### Finding a crystal with the right maximum zone-centre phonon frequency without LO shift among crystals with the Heusler structure that contain tin

The task is to pick, from 10 crystals with the Heusler structure that contain tin, the one whose maximum zone-centre phonon frequency without LO shift is 342.8 cm⁻¹ within 9.0 cm⁻¹. We work through the candidates one by one, using PET-MAD-S 1.6 in UPET.

From earlier calculations, we already know the mean nearest-neighbour distance of each candidate. They are listed here.

```
candidate  mean nearest-neighbour distance (Å)
ZnAg2Sn                                 2.9003
Li2CdSn                                 2.8809
Li2MgSn                                 2.8659
LiPd2Sn                                 2.7270
Cu2AgSn                                 2.7300
LiAg2Sn                                 2.8641
Ag2PdSn                                 2.8516
CuAg2Sn                                 2.8328
CdAg2Sn                                 2.9684
Ag2AuSn                                 2.9219
```

Earlier results tell us something helpful about crystals with the Heusler structure that contain tin: those with a larger mean nearest-neighbour distance mostly have a lower maximum zone-centre phonon frequency without LO shift. We let this guide the search. First up is LiAg2Sn, for which we obtain 266.5 cm⁻¹. To bring the value up toward the target, we try CuAg2Sn, with a smaller mean nearest-neighbour distance of 2.8328 Å. The result is 140.6 cm⁻¹. The rule of thumb did not hold for CuAg2Sn, whose result moved away from the target. Other things besides the mean nearest-neighbour distance play a role, so the search goes on. We are below the target, so we go to LiPd2Sn, whose mean nearest-neighbour distance of 2.7270 Å is smaller. This gives 348.1 cm⁻¹. This crystal matches the target closely enough, and the search is complete.